Search across 8 films with (11-20) faces that contain germanium. Target work function: 4.121 eV ± 0.020 eV. Each candidate is run with PBE in GPAW. Mean nearest-neighbour distance of the candidates, from earlier calculations:

| candidate | crystal structure | film | mean nearest-neighbour distance (Å) |
|---|---|---|---|
| SrCaGe4(11-20) | – | 8 Å, Ca at the surface | 2.781 |
| SiGePbC(11-20) | R3m | 7.7 Å | 2.063 |
| RhGe(11-20) | wurtzite | 7.4 Å | 2.384 |
| SiGe4C3(11-20) | P3m1 | 6.7 Å | 1.943 |
| Ge3C(11-20) | P6_3mc | 5.5 Å | 2.109 |
| SiGeC(11-20) | P3m1 | 6.7 Å | 1.923 |
| MnNiGe(11-20) | P6_3/mmc | 4.1 Å | 2.517 |
| SrLaGe4(11-20) | – | 8 Å, La at the surface | 2.777 |

Earlier results for films with (11-20) faces that contain germanium show that a larger mean nearest-neighbour distance mostly comes with a smaller work function. This guides the choice of candidate. First candidate: Ge3C(11-20). Work function: 4.600 eV. The result is above target, so SrLaGe4(11-20), with a larger mean nearest-neighbour distance of 2.777 Å, is next. It gives 3.866 eV. Line through the last two results: mean nearest-neighbour distance ≈ 2.545 Å. Nearest candidate left is MnNiGe(11-20) at 2.517 Å. It gives 4.575 eV. After three runs, the search stops here. The trend in the results and the search rule place the wanted mean nearest-neighbour distance between 2.517 Å and 2.777 Å, and no untried crystal has a value there. The nearest was SrLaGe4(11-20)'s, at 3.866 eV.